Finding the biaxial strain in the (0001) plane that gives CuPtSn2 (P-3m1) the volume per atom we want

Which biaxial strain in the (0001) plane gives CuPtSn2 (P-3m1) a volume per atom of 18.81 Å³, to within 0.03 Å³? We find out by calculating with LDA in GPAW. The settings we can actually compute are -1, 0, +1 and +2 %, and that is the full list.

Running first at 0 %, we get 18.61 Å³. Right now we are too low. Here the physics helps: stretching a crystal usually gives it more volume. That points us to +1 %, which gives 18.82 Å³. That is within the tolerance, so we stop here after two runs. Interpolating between our runs, exactly 18.81 Å³ lies at about +0.95 %.